For Ga2SbAs (P3m1), we searched for the share of Ga replaced by Al yielding a mean nearest-neighbour distance of 2.4909 Å within 0.0003 Å, with each run calculated at the LDA level in CP2K. Runs can be carried out only at 0, 12.5, 50, 75 and 100 %, with no intermediate settings.

A first calculation at 0 % gives a value of 2.4887 Å. With the first run placed at one end of the range of settings and its result too low, all remaining candidates lie on a single side. Among them, 50 % comes next, and it gives 2.4916 Å. With the target bracketed by the runs at 0 % and 50 %, the intermediate setting 12.5 % was tried next and yields 2.4900 Å. Although the target of 2.4909 Å falls between the results for 12.5 % and 50 %, which are neighbours among the available settings, neither lies within the tolerance. We therefore report 50 % as the closest setting, with 2.4916 Å. A straight line through the two results crosses the target at about 34 %.

The table below lists all of the runs described above, in the order in which they were carried out.

```
share replaced (%)  mean nearest-neighbour distance (Å)
0                                                2.4887
50                                               2.4916
12.5                                             2.4900
```